Screening single layers by electron affinity

Calculations with LDA in Quantum ESPRESSO search 10 single layers for an electron affinity of 3.87 eV, within 0.07 eV, one candidate at a time. Earlier calculations supply the band gap for all candidates, and the table below lists them.

| candidate | band gap (eV) |
|---|---|
| Sb2Te3 | 0.7 |
| SnSe2 | 0.7 |
| Al4Te2SeS | 1.6 |
| Ge2TeSe | 0.3 |
| Zr2Se3S | 0.3 |
| MoTe2 | 1.2 |
| ZrO2 | 4.5 |
| WMoTe4 | 1.2 |
| PtTe2 | 0.7 |
| PbO | 2.7 |

The search draws on a trend among single layers: in earlier results, those with a larger band gap mostly show a smaller electron affinity.

The search starts with PtTe2, whose electron affinity comes out at 4.26 eV. To bring the result down, the next candidate is MoTe2, whose band gap of 1.2 eV is larger. It gives 3.88 eV. This matches the target of 3.87 eV, and the search stops after two runs.